The goal is the share of Al replaced by Ga at which AlN (wurtzite) has a lattice parameter c of 5.0576 Å, to within 0.0200 Å. Each run uses MACE-MPA-0 in MACE 0.3.16. Only 0, 33.3, 66.7, 83.3 and 100 % are open to calculation.

Start at 66.7 %. This gives 5.1861 Å. The value is too high. One run cannot tell the direction. We try 100 % next and get 5.2505 Å. A straight line through the last two results points to 0 %. The nearest setting we can use is 0 %. It gives 5.0259 Å. The runs at 0 % and 66.7 % lie on either side of the target. A run at 33.3 %, between them, gives 5.1136 Å. The search ends without a match. The target, 5.0576 Å, lies between the results for 0 % and 33.3 %, and both miss the tolerance. Closest: 0 %, giving 5.0259 Å. Linear interpolation puts the target near 12 %.

The following table gathers the runs above in the order made.

| share replaced (%) | c (Å) |
|---|---|
| 66.7 | 5.1861 |
| 100 | 5.2505 |
| 0 | 5.0259 |
| 33.3 | 5.1136 |